We search 11 crystals of space group R3m for one with an effective electron mass of 0.336 mₑ, within 0.010 mₑ. One candidate at a time is calculated with GLLB-SC in GPAW. The structures used here are not relaxed with the same method. They were relaxed earlier with rev-vdW-DF2.

Before choosing, we collect what is already known. Earlier calculations provide the band gap for each candidate:

| candidate | band gap (eV) |
|---|---|
| Ge4Se3S | 0.4 |
| SrSnS3 | 0.8 |
| Ga2BiBr | 1.0 |
| Ge2TeS | 1.0 |
| WS2 | 1.5 |
| MgPbS2 | 2.7 |
| SrPbAsI | 2.4 |
| ZnSnTe2 | 0.7 |
| SrPbSbI | 2.1 |
| Ge4SeS3 | 0.6 |
| MoS2 | 1.4 |

Among crystals of space group R3m, a larger band gap mostly goes with a larger effective electron mass, as earlier results show. We use this to choose among the candidates.

The first calculation is for MoS2 and gives 0.674 mₑ. To lower the result, we choose a smaller band gap. The candidate Ge4Se3S (0.4 eV) gives 0.255 mₑ. Linear estimate: a band gap of about 0.6 eV. Nearest candidate left: Ge4SeS3, with 0.6 eV. Result: 0.318 mₑ. Linear estimate from the last two results: band gap about 0.7 eV. The nearest remaining candidate, ZnSnTe2 at 0.7 eV, gives 0.329 mₑ. This crystal meets the target of 0.336 mₑ within the tolerance. The search ends here, after four runs.